At which pressure does the lattice parameter a of CdSnO2 (P4mm) reach 3.9539 Å, within 0.0020 Å? We answer this with rev-vdW-DF2 calculations in VASP 6.6.1. The available settings are 0, 1, 2 and 3 GPa. No other settings can be run.

A first calculation at 0 GPa yields 3.9724 Å.
So far the value is too high. We know that pressure usually shortens the lattice parameters. The search therefore moves to 1 GPa and obtains 3.9539 Å.
This lies within the tolerance. The search stops here, after two runs.